The aim is to find the biaxial strain in the (0001) plane at which ScInN2 (R-3m) has a minimum direct gap of 2.459 eV, to within 0.010 eV. I use AM05 in SIESTA. The settings I can compute are limited to -0.75, 0, +0.75 and +1.5 %.

I start at 0 % and obtain 2.429 eV. The value is below the target. To find the direction, I run a second point at +0.75 %, which gives 2.324 eV. Since the last step went the wrong way, the next run is at -0.75 %. The result is 2.453 eV. That is within the tolerance, so the search ends here.